## Which biaxial strain in the (100) plane gives LiLa2NiSb4 (P-4m2) the wanted volume per atom

The target is a volume per atom of 25.8 Å³ for LiLa2NiSb4 (P-4m2), within 0.1 Å³, and the setting to find is the biaxial strain in the (100) plane. The runs used PBE in the unnamed code. The available settings for runs are -2, -1, 0, +1 and +2 %, and no others.

At 0 %, the first run gives 25.2 Å³.

The value so far is too low. Since stretching a crystal usually gives it more volume, the next run was +1 %, which gave 25.5 Å³.

Drawing a straight line through the last two results puts the target near +2.0 %. I ran the nearest setting, +2 %, and got 25.8 Å³.

The result is within the tolerance. The search is finished after three runs.